**Search over share of Ga replaced by Al for a given effective electron mass of GaN (wurtzite)**

For GaN (wurtzite), the share of Ga replaced by Al is varied until the effective electron mass is within 0.007 mₑ of 0.170 mₑ. The runs use PBE+D3 in CP2K. All structures had previously been relaxed with PBEsol. The available settings are limited to 0, 33.3, 66.7, 83.3 and 100 %.

Starting at 66.7 %, the result is 0.280 mₑ. Too high so far. To find out which way to go, a second run is made at 33.3 %, with the result 0.232 mₑ. The last step went the right way but not far enough, so the next run is at 0 %. It gives 0.171 mₑ. This is within the tolerance, and the search ends here.